To find the biaxial strain in the (100) plane for which the minimum direct gap of AlCuSe2 (I-42d) is 1.17 eV (within 0.01 eV), I ran a series of PBEsol calculations in SIESTA. Only -2, -1, 0, +1 and +2 % can be used as settings.

At 0 %, the first calculation yields 1.09 eV. Because the result is too low and a single point gives no direction, the next run was at -2 %. It yields 1.16 eV. That is close enough to the target of 1.17 eV, and no further runs were needed.